Selection from crystals that contain zinc on the basis of minimum direct gap

Which of 13 crystals that contain zinc has a minimum direct gap of 2.211 eV, within 0.100 eV, was determined by calculating the minimum direct gap of the candidates one by one with PBEsol in GPAW 26.7.0. Prior to these calculations, all structures were relaxed at the PBE level. The mean atomic mass of each candidate, which is already known, is listed in the following table.

| candidate | mean atomic mass (u) |
|---|---|
| ZnPbSe2 (P3m1) | 107.63 |
| Mg2ZnCdTe4 (Pm) | 92.10 |
| Mg2ZnTe2S (P3m1) | 66.88 |
| ZnSiN2 (Pna2_1) | 30.37 |
| CdZnS2 (R3m) | 60.48 |
| ZnBeSe2 (I-42d) | 58.08 |
| MgZnIn4O8 (F-43m) | 48.35 |
| MgSc4ZnO8 (F-43m) | 28.39 |
| MgZn3O4 (P3m1) | 35.56 |
| K6ZnTe4 (P6_3mc) | 73.67 |
| Zn2SiO4 (I-42d) | 31.83 |
| Mg5ZnSe6 (Cmmm) | 55.06 |
| MgZnF4 (Cmmm) | 27.61 |

The choice of the next candidate was based on earlier results for crystals that contain zinc, according to which a higher mean atomic mass is mostly accompanied by a smaller minimum direct gap.

The search was started with Mg2ZnCdTe4, giving 1.308 eV.

The result lay below the target. Accordingly, a candidate with a lower mean atomic mass was selected, namely K6ZnTe4 (73.67 u), which gave 1.570 eV.

A straight line through the last two results put the target at a mean atomic mass of about 28.58 u. Of the candidates left, MgSc4ZnO8 came nearest, at 28.39 u, and gave 3.455 eV.

Fitting a straight line to the last two results pointed to a mean atomic mass of about 58.27 u. Next was ZnBeSe2, with 58.08 u, the nearest available. Result: 2.275 eV.

This crystal is therefore the one that was sought, and the search was ended.